Among 11 films with (110) faces that contain cobalt, one with a surface energy of 1.747 J/m², within 0.020 J/m², was sought. Candidates were calculated one after another with CHGNet 0.3.0 in the chgnet package. The table below records the mean nearest-neighbour distance of each candidate, taken from earlier calculations.

| candidate | crystal structure | film | mean nearest-neighbour distance (Å) |
|---|---|---|---|
| ZrGaCo2(110) | Heusler | 6.3 Å | 2.5526 |
| TiCo2Sn(110) | Heusler | 6.4 Å | 2.5586 |
| Mn2CoNi(110) | P4/mmm | 6.1 Å | 2.4325 |
| CoPt(110) | P4/mmm | 11.3 Å | 2.5611 |
| TiCo(110) | CsCl type | 12.7 Å | 2.4348 |
| Al2CoNi(110) | P4/mmm | 4.0 Å | 2.4218 |
| Co(110) | fcc | 5.0 Å | 2.3751 |
| FeCo3(110) | P4/mmm | 3.5 Å | 2.3779 |
| Al2CoIr(110) | P4/mmm | 4.1 Å | 2.4749 |
| Fe3CoB2(110) | Fmm2 | 3.6 Å | 1.9882 |
| MnFeCoNi(110) | P4mm | 8.2 Å | 2.3881 |

Earlier data on films with (110) faces that contain cobalt linked a larger mean nearest-neighbour distance with a lower surface energy in most cases. This relation, limited to films with (110) faces that contain cobalt, directed the search.

The search began with ZrGaCo2(110), which gave 1.186 J/m². Below target, so the search moved to a smaller mean nearest-neighbour distance: FeCo3(110) (2.3779 Å) gave 1.603 J/m². Linear estimate of the mean nearest-neighbour distance at the target: about 2.3176 Å. Nearest remaining candidate: Co(110) (2.3751 Å). Result: 1.744 J/m². The match was found here, after three runs.